The aim here is a lattice parameter a of 6.487 Å for Sn3Se4S2 (R3), accurate to 0.002 Å, and the setting to vary is the pressure. All runs use PET-MAD-S 1.6+D3(BJ) in UPET. We should keep in mind that runs can only be made at the following settings: 0, 0.5, 1, 1.5 and 2 GPa.

At 0 GPa, the starting point, the result is 6.532 Å. The value so far is too high. Since pressure usually shortens the lattice parameters, the next setting should lie on the side this indicates, and so we take 1 GPa, which gives 6.506 Å. The straight line through the two most recent results crosses the target close to 1.73 GPa. So we run at 1.5 GPa, the nearest setting, and get 6.494 Å. A linear estimate from the last two runs puts the target at roughly 1.79 GPa. The nearest setting is 2 GPa, which gives 6.483 Å. Here the search ends without a match. The settings 1.5 GPa and 2 GPa are neighbours, and the target of 6.487 Å falls between their results, but neither result lies within the tolerance. The closer of the two is 2 GPa, at 6.483 Å. A straight line between the two results would reach the target at about 1.82 GPa.